At which pressure does the density of TaMo5N6 (C2/m) reach 10.446 g/cm³, within 0.010 g/cm³? This is answered by calculations with PBEsol in VASP 6.6.1. Only the settings 0, 2, 4 and 6 GPa can be computed.

At 0 GPa, the starting point, the result is 10.365 g/cm³. Result so far: too low. Physical basis for the next step: pressure raises the density. Next setting: 4 GPa, giving 10.474 g/cm³. Since the target falls between the values at 0 GPa and 4 GPa, the next run is at 2 GPa. It gives 10.420 g/cm³. The search ends without a match. Between the neighbouring settings 2 GPa and 4 GPa the result passes the target of 10.446 g/cm³, yet both results lie outside the tolerance. 2 GPa comes closest, at 10.420 g/cm³. Linear interpolation puts the target at about 3.0 GPa.